The task: find, among 8 arsenic-doped crystals, a crystal whose change in volume per atom equals -0.814 % to within 0.200 %. PET-OMat-S+D3(BJ) calculations in UPET handle one candidate at a time. The table below lists the distance to the site's neighbours for each candidate, taken from earlier calculations.

```
candidate	crystal structure	defect	mean distance to neighbours (Å)
Te	P3_221	As-doped, +1% biaxial strain in the (0001) plane, cell of 27 atoms	2.7709
HfSn3Se6S2	P3m1	As-doped, cell of 36 atoms	2.6877
BiSbTeSe2	R3m	As-doped, cell of 35 atoms	2.7441
MoTeSe	P-6m2	As-doped, cell of 24 atoms	2.5739
Al2GaIn3N6	Cm	As-doped, cell of 48 atoms	2.3813
AgBC4N4	P-43m	As-doped, cell of 40 atoms	1.6597
Ga3InSe3S	P3m1	As-doped, cell of 32 atoms	2.4270
MgCd2Se2S	Imm2	As-doped, −1.2% biaxial strain in the (001) plane, cell of 30 atoms	2.5424
```

Earlier results for arsenic-doped crystals show that those with a larger distance to the site's neighbours mostly have a smaller change in volume per atom. We use this to guide the choice.

We start with As-doped BiSbTeSe2, which gives -1.748 %. That is too low, so we take a crystal with a smaller distance to the site's neighbours: As-doped MoTeSe, with 2.5739 Å. It gives -0.714 %. With -0.714 %, As-doped MoTeSe answers the question after two runs.